Which of 11 crystals of space group P4/mmm that contain palladium has a Grüneisen parameter of 1.692, within 0.050? Candidates are calculated one by one with PET-OMAD-S in UPET 0.3.1. For each candidate, Debye temperature is already known from earlier calculations:

| candidate | elastic Debye temperature (K) |
|---|---|
| Hg2Pd | 171 |
| PdRu | 443 |
| PdPt | 249 |
| LiScPd2 | 328 |
| VPd | 485 |
| PdRh | 398 |
| TaPd | 325 |
| AuPd | 203 |
| K2PdBr4 | 142 |
| PdIr | 370 |
| AgPd | 275 |

Guide for the selection: in earlier results for crystals of space group P4/mmm that contain palladium, Debye temperatures and Grüneisen parameters mostly rise together.

Starting point TaPd, result 2.541.

This is too high, so a crystal with a lower Debye temperature comes next: K2PdBr4, whose Debye temperature is 142 K. It gives 1.402.

The last two points, joined by a straight line, reach the target at Debye temperature ≈ 189 K. Next AuPd (203 K): 2.565.

Line through the last two results: Debye temperature ≈ 157 K. Nearest candidate left is Hg2Pd at 171 K. It gives 1.693.

The result is close enough to 1.692, so this crystal is the one. Search finished.